Calculations with SevenNet-0 in SevenNet are used to search 13 crystals of space group R3m that contain oxygen for a Young's modulus of 82 GPa, within 3 GPa. One candidate is calculated at a time.

The table below lists the formation energy of each candidate, as known from earlier calculations.

```json
[
  {"candidate": "Mg2Zn3Cd2O7", "formation energy (eV/atom)": -1.644},
  {"candidate": "SrCaIr3O8", "formation energy (eV/atom)": -1.469},
  {"candidate": "Zn4CdO5", "formation energy (eV/atom)": -1.350},
  {"candidate": "ScZnInO4", "formation energy (eV/atom)": -2.224},
  {"candidate": "ScZnAlO4", "formation energy (eV/atom)": -2.777},
  {"candidate": "Zn2Ga2CdO6", "formation energy (eV/atom)": -1.515},
  {"candidate": "ZrHfGe2O6", "formation energy (eV/atom)": -2.498},
  {"candidate": "Zn2CuGeO4", "formation energy (eV/atom)": -1.097},
  {"candidate": "LiZn5O3F5", "formation energy (eV/atom)": -1.965},
  {"candidate": "Zn2In2CdO6", "formation energy (eV/atom)": -1.395},
  {"candidate": "Zn2Al2CdO6", "formation energy (eV/atom)": -1.987},
  {"candidate": "Zn3AlGaO6", "formation energy (eV/atom)": -1.845},
  {"candidate": "BaZrO2", "formation energy (eV/atom)": -2.379}
]
```

Earlier results for crystals of space group R3m that contain oxygen show that those with a higher formation energy mostly have a lower Young's modulus. This guides the choice of the next candidate.

For Zn2In2CdO6, the first candidate, the calculated Young's modulus is 96 GPa. To lower the result, the next crystal has a higher formation energy: Zn2CuGeO4, at -1.097 eV/atom. Its calculation gives 55 GPa. A linear estimate from the last two results places the target near a formation energy of -1.293 eV/atom. The closest remaining candidate is Zn4CdO5, at -1.350 eV/atom. Its result is 84 GPa. This is the crystal in question, and no further candidates are examined.